**Finding the biaxial strain in the (010) plane at which SiGe4SnN8 (C2/m) has a desired density**

Calculations with PET-OMAD-S in UPET were used to locate the biaxial strain in the (010) plane at which the density of SiGe4SnN8 (C2/m) came to 6.503 g/cm³, within 0.020 g/cm³. Only the settings -1.2, 0, +1.2 and +2.4 % were available for the calculations.

At 0 %, the initial run resulted in 6.390 g/cm³. The next step followed from the fact that stretching a crystal usually lowers its density. Given that the value so far was too low, −1.2 % was evaluated and produced 6.506 g/cm³. This value fell within the tolerance, so the search was concluded after two runs. Interpolating between the runs gave about −1.17 % as the setting for exactly 6.503 g/cm³.